Target: a band gap of 3.30 eV, within 0.10 eV, among 9 crystals of space group I-42m. Candidates are computed one by one using PBEsol in GPAW 26.7.0. Prior to these runs, each structure was relaxed with r2SCAN.

Candidates and their mean atomic mass, known beforehand:

```
candidate   mean atomic mass (u)
YTi2AgO6                   38.85
Cu2ZnSnS4                  54.93
Be3CoO4                    18.75
Cu2HgSnS4                  71.83
BeCd3S4                    59.31
MnCu2GeTe4                 95.63
BeAl2SiN4                  18.39
ZnIn2Se4                   87.27
NaLaZr2O6                  44.03
```

The choice is guided by earlier results for crystals of space group I-42m: where the mean atomic mass is higher, the band gap is mostly smaller.

Starting with ZnIn2Se4, the band gap comes out as 0.83 eV. Below the target, hence YTi2AgO6 next, whose mean atomic mass of 38.85 u is lower. Result: 1.44 eV. Since the value is too low, we pick BeAl2SiN4 with its lower mean atomic mass (18.39 u) and obtain 3.30 eV. The result is within tolerance, so this is the crystal sought, and the search ends after three runs.